Which biaxial strain in the (001) plane gives TiPt3 (Cu3Au type) a Fermi velocity of 2.712 ×10⁵ m/s? The tolerance is 0.010 ×10⁵ m/s. Runs with LDA in FLEUR settle this. These calculations start from structures relaxed with r2SCAN. Only the settings -2.4, -1.2, 0, +1.2 and +2.4 % are available for runs.

The first run, at 0 %, gives 2.504 ×10⁵ m/s.

This is too low. One run does not show which way to go. A second run at +2.4 % gives 2.484 ×10⁵ m/s.

The value moved away from the target. A run at −2.4 %, on the other side, is made next. Its result is 2.705 ×10⁵ m/s.

This lies within the tolerance, and the search ends.